## Minimum direct gap as a selection criterion within crystals of four elements

This section describes a search among 10 crystals of four elements for a minimum direct gap of 3.968 eV, within a tolerance of 0.200 eV. Each candidate was calculated in turn with mBJ as implemented in VASP. All structures were taken from an earlier relaxation with PBEsol.

Before the search, the mean atomic mass of each candidate was already available. It is listed below.

| candidate | structure | mean atomic mass (u) |
|---|---|---|
| MgPbSeS | R3m | 86 |
| AlInCu2O4 | P2/m | 42 |
| Co2GeSeS2 | P2_1 | 56 |
| Al2SiGeO7 | Cm | 24 |
| NaLiNb2O6 | R3 | 31 |
| ZrTi2Pb3O9 | P4/mmm | 64 |
| AlInCdO4 | R3m | 45 |
| AlGaIn2Sb4 | P-4m2 | 102 |
| ZnSi2GeO7 | C2 | 28 |
| AlGa3AsP3 | R3m | 50 |

Earlier results for crystals of four elements show that those with a higher mean atomic mass mostly have a smaller minimum direct gap. We use this to guide the choice of candidates. We started with AlInCdO4, which gives 2.735 eV. This is below the target, so we turned to ZnSi2GeO7, whose mean atomic mass of 28 u is lower. Its result is 5.432 eV. The linear estimate based on the last two results is a mean atomic mass of about 37 u. We therefore calculated AlInCu2O4, whose mean atomic mass of 42 u is the closest among those left, and obtained 1.442 eV. Fitting a straight line to the last two results gives a mean atomic mass of about 33 u for the target. The next candidate is NaLiNb2O6 (31 u), the nearest one remaining, which gives 3.904 eV. This crystal is the one we were looking for, and the search ends here.